For TaNb3N4 (Fmm2), the question is which share of N replaced by B brings the lattice parameter b to 5.948 Å, within 0.006 Å. Runs with PBE in CP2K 2026.2 settle it. We are restricted to the settings 0, 8.33, 12.5 and 25 %, since these are the only ones for which calculations can be run.

Starting at 25 %, we find 6.039 Å.

A value that is too high at the very edge of the range leaves only one side to search. Of the settings on that side, 8.33 % comes next. It gives 5.950 Å.

This lies within the tolerance of the target, so the search ends after two runs.